## Finding the strain along [001] under uniaxial stress that gives MgVAsO6 (Cm) its wanted volume per atom

Calculations with PBEsol in VASP tell us at which strain along [001] under uniaxial stress the volume per atom of MgVAsO6 (Cm) equals 12.541 Å³ within 0.007 Å³. Only the settings -0.75, 0, +0.75 and +1.5 % are available for a run, and the search stays within them.

Starting at +0.75 %, we find 12.490 Å³. The current result is too low. Since stretching a crystal usually gives it more volume, the next run moves to +1.5 %, which gives 12.545 Å³. The search ends here, since the result matches 12.541 Å³ within the tolerance. Between the runs, the value would equal 12.541 Å³ exactly at about +1.445 %.